Target: a volume per atom of 10.245 Å³ ± 0.020 Å³ for Sc4Al2GaN7 (I4mm), by adjusting the biaxial strain in the (110) plane. Calculations: PET-MAD-S 1.6+D3(BJ), UPET. Only the settings 0, +0.75, +1.5 and +2.25 % are available for runs.

A first run at +1.5 % yields 10.348 Å³. The value so far is too high. Since stretching a crystal usually gives it more volume, the next setting is 0 %, which gives 10.127 Å³. From a linear estimate the target lies at about +0.80 %. Running at the nearest setting, +0.75 %, yields 10.237 Å³. That is close enough to the target of 10.245 Å³, and no further runs are needed.